My aim was to find the pressure for which the lattice parameter c of V8CN (P4/mmm) comes to 7.8713 Å with an accuracy of 0.0070 Å. I did this with PBE in VASP. Runs were possible only at 0, 3, 6 and 9 GPa, so I had to choose from these values.

I began with a run at 0 GPa, which gave 7.8843 Å. The value so far was too high. Since pressure usually shortens the lattice parameters, I moved to 3 GPa, which gave 7.8497 Å. I found no setting that works. The neighbouring settings 0 GPa and 3 GPa give results on either side of 7.8713 Å, yet both are outside the tolerance. Of the two, 0 GPa comes closest with 7.8843 Å, and a linear estimate puts the target at about 1.1 GPa.